### Finding the strain along [0001] under uniaxial stress that gives Ga3In5Se6S2 (P3m1) the wanted volume per atom

We looked for the strain along [0001] under uniaxial stress at which the volume per atom of Ga3In5Se6S2 (P3m1) comes to 26.620 Å³, give or take 0.030 Å³. All runs were done with PBE+D3(BJ) in VASP. The available runs cover -1.6, -0.8, 0, +0.8 and +1.6 %, and nothing in between or beyond.

At 0 %, the first result is 26.783 Å³. So far the result is too high. We know that stretching a crystal usually gives it more volume, so the search moves to -1.6 %. That run gives 26.469 Å³. A linear estimate from the last two runs points to about -0.83 %. We use -0.8 %, the closest setting available, and get 26.622 Å³. That counts as a match for the target, and the search ends here after three runs.

The table below lists every run from the text above, from first to last.

```
strain (%)  volume per atom (Å³)
0                         26.783
-1.6                      26.469
-0.8                      26.622
```